## Choice of the thickness of a film with (10-10) faces for a given electron affinity of InSb (wurtzite)

The aim is to find the thickness of a film with (10-10) faces at which InSb (wurtzite) has an electron affinity of 3.760 eV, to within 0.020 eV. Calculations use PBE in VASP. Runs are possible only at 4, 8.1, 12.1 and 16.1 Å.

First run: 16.1 Å, giving 4.237 eV. The starting setting was at the edge of the range, and its value is too high. So the search can only move one way. Next is 8.1 Å, with a result of 3.905 eV. The last step went the right way but not far enough. The next run is at 4 Å. It gives 3.755 eV. This value is within the tolerance of the target. The search took three runs in total.